### Finding the biaxial strain in the (001) plane that gives Si4Ge3Sn3 (Imm2) the wanted strain normal to the plane

Task: find the biaxial strain in the (001) plane at which the strain normal to the plane of Si4Ge3Sn3 (Imm2) reaches −0.619 %, within 0.100 %. We answer this with PBEsol calculations in SIESTA. Only the settings -1.5, -0.75, +0.75 and +1.5 % can be used for the runs.

We start at +1.5 %. The result is −1.342 %.

The current value is too low. Because a crystal that is stretched in a plane usually gets thinner across it, the next setting is +0.75 %. This run gives −0.672 %.

This is within the tolerance, so the search ends.